Finding the pressure that gives NaN3 (R-3m) a target lattice parameter a

For NaN3 (R-3m) we ask which pressure gives a lattice parameter a of 3.43 Å within 0.02 Å. The answer comes from a series of r2SCAN calculations carried out in GPAW. The available settings are 0, 2.5, 5, 7.5 and 10 GPa, and no others can be used for a run.

The first run, at 0 GPa, gives 3.60 Å. At this point the value is too high. Recall that pressure usually shortens the lattice parameters. Following this, we move to 5 GPa, which gives 3.37 Å.

The runs at 0 GPa and 5 GPa enclose the target. The next one, at 2.5 GPa, gives 3.47 Å. No available setting meets the target. The neighbouring settings 2.5 GPa and 5 GPa bracket 3.43 Å, yet neither result is within the tolerance. We keep 2.5 GPa as the closest, with 3.47 Å, and note that a straight line between the two results crosses 3.43 Å at about 3.5 GPa.